Screening crystals that contain boron for a target mean nearest-neighbour distance

This search goes through 15 crystals that contain boron one at a time, calculating the mean nearest-neighbour distance with r2SCAN+D4 in VASP, until one reaches 2.40 Å within 0.03 Å.

Known values of mean atomic mass for all candidates:

```
candidate,structure,mean atomic mass (u)
GaBP2,P-4m2,35.6
B2AsN,P-4m2,27.6
MgB2H8,P4_2nm,4.9
GaBAsP,P3m1,46.6
InB2PN2,P3m1,32.6
InB3Sb4,P-43m,79.3
BN,zinc blende,12.4
BAs,zinc blende,42.9
BP,zinc blende,20.9
GaB2PN2,P3m1,25.1
GaBSb2,P-4m2,81.0
B6As,R-3m,20.0
AlB3N4,P-6m2,14.4
GaBAsN,P-6m2,42.4
AlB2PN2,P3m1,17.9
```

Among crystals that contain boron, a higher mean atomic mass has mostly gone with a larger mean nearest-neighbour distance in earlier results. The search uses this as a guide. The first candidate is GaBAsN, and its mean nearest-neighbour distance comes out as 1.89 Å. Since that is too low, GaBSb2 is run next for its higher mean atomic mass (81.0 u). It gives 2.41 Å. That matches the target of 2.40 Å. Search closed after two runs.